At which biaxial strain in the (001) plane does the minimum direct gap of Sc2ZnO4 (spinel) come to 2.990 eV, within 0.004 eV? Calculations with PBE in VASP 6.6.1 answer this. Before these calculations, all structures had been relaxed with PBEsol. Runs are available only at the following settings: -2, -1, 0, +1 and +2 %.

A first calculation at -2 % returns 3.076 eV.

The first run used an end setting of the range and the result was too high. Only settings on one side remain. The next run uses 0 %, which gives 3.068 eV.

The result moved toward the target but did not reach it, so the search continues to +2 %, which gives 2.990 eV.

This is within tolerance of the target, and the search ends.